### Mg2PN3 (Cmc2_1): maximum gap near the Fermi level against share of Mg replaced by Sb

This search varies the share of Mg replaced by Sb for Mg2PN3 (Cmc2_1). The target is a maximum gap near the Fermi level of 0.582 eV, give or take 0.200 eV. The calculations use HSE06 in the unnamed code. Calculations can be done for 0, 6.25, 12.5 and 25 % and for no other setting.

The search begins with a run at 12.5 %, which gives 1.398 eV. This is too high. One run does not show which way to go. A second run at 6.25 % gives 1.455 eV.

The value moved away from the target. So we turn around and run at 25 %. The result is 0.575 eV. The result lies within the tolerance. No further runs are needed.